At which strain along [010] under uniaxial stress does the mean nearest-neighbour distance of MgZnSiO4 (C2/m) reach 1.782 Å, to within 0.001 Å? Calculations with PBE in VASP 6.6.1 answer this. The choice is restricted to -3, -2, -1 and 0 %.

First run at 0 %: the result is 1.791 Å. The value so far is too high. Since stretching a crystal usually moves its atoms apart, the next setting is -1 %, on the side this points to. It gives 1.788 Å.

On a linear estimate the target lies at about -3.0 %. The nearest setting that can be used is -3 %. It gives 1.782 Å. That meets the target of 1.782 Å within the tolerance, so no further runs are needed.

Table of runs, in order of calculation.

| strain (%) | mean nearest-neighbour distance (Å) |
|---|---|
| 0 | 1.791 |
| -1 | 1.788 |
| -3 | 1.782 |